# Searching among crystals that contain sodium for a chosen elastic constant C12

To find which of 11 crystals that contain sodium reaches an elastic constant C12 of 22.0 GPa within 4.0 GPa, candidates are calculated in turn with MACE-MPA-0 in MACE 0.3.16. The formation energy of each candidate is already known from earlier calculations and is listed in the table below.

```
candidate	structure	formation energy (eV/atom)
Na2TaNbS6	R3	-0.8877
NaLiIr2O6	R3	-1.1847
NaLaBi	I4/mmm	-0.4954
NaAgSe	I4/mmm	-0.6029
K3NaTe2O6	P-3	-1.6400
Na3LiNb2Sb2O12	R3	-2.1557
Na2TaAsO6	R-3	-2.1462
NaLiLu2O4	I-4m2	-3.0801
NaLaRu2O6	P4/mmm	-1.7950
Na3CuBr4	P-43m	-1.3136
NaTa2O6	Fd-3m	-2.5919
```

In earlier results for crystals that contain sodium, candidates with a higher formation energy have mostly had a lower elastic constant C12. This is used here to narrow the choice.

The first calculation, for Na3CuBr4, yields an elastic constant C12 of 16.5 GPa. As the result falls short of the target, we turn to a crystal with a lower formation energy, namely K3NaTe2O6 (-1.6400 eV/atom), which yields 24.4 GPa. Its result matches the target of 22.0 GPa within the tolerance, so the search stops after two runs with this crystal.